The task is to find, among 9 crystals that contain aluminium, one with a minimum direct gap of 5.13 eV within 0.20 eV. Candidates are calculated one after another using PBE0 in the unnamed code. The crystal structures had been relaxed with LDA before these calculations were carried out. We already know the mean atomic mass of all the candidates. The values are listed below.

| candidate | mean atomic mass (u) |
|---|---|
| AlBN2 (P3m1) | 16 |
| GaAlN2 (P3m1) | 31 |
| AlB3P4 (P-43m) | 23 |
| Y2ScAlN4 (R-3m) | 38 |
| AlGa3P4 (P-43m) | 45 |
| AlGaO3 (R3c) | 29 |
| AlIn3P4 (P-43m) | 62 |
| InAlN2 (P3m1) | 42 |
| ScAlN2 (P3m1) | 25 |

For crystals that contain aluminium, previous calculations suggest that as the mean atomic mass rises, the minimum direct gap tends to fall. We choose the next candidate on that basis.

We start with AlIn3P4. Its minimum direct gap is calculated to be 2.88 eV. The value lies below the target, and the next choice is therefore AlGa3P4, with a lower mean atomic mass of 45 u. Its result is 2.93 eV. Too low. A lower mean atomic mass should help, so GaAlN2 is next, with a mean atomic mass of 31 u. It gives 5.12 eV. GaAlN2 meets the target with 5.12 eV, after three runs.